The aim is a strain normal to the plane of -0.5 % for TeH4C9N2 (C2/m), within 0.1 %, by changing the biaxial strain in the (001) plane. Each setting was calculated with rVV10, using the unnamed code. Keep in mind that we can only run the calculations at -2, -1, +1 and +2 %, so the answer has to be one of those settings.

At -2 %, the starting point, the result is 1.3 %.

The current result is too high, and a crystal that is stretched in a plane usually gets thinner across it. Putting those two together, the next setting to try was -1 %. It gave 0.6 %.

A linear estimate from the last two runs suggests +0.6 %. I ran the nearest available setting, +1 %, and got -0.5 %.

That is within the tolerance, so the search stops here.

If it helps, this table lists each run from the first to the last.

```json
[
  {"strain (%)": -2, "normal strain (%)": 1.3},
  {"strain (%)": -1, "normal strain (%)": 0.6},
  {"strain (%)": 1, "normal strain (%)": -0.5}
]
```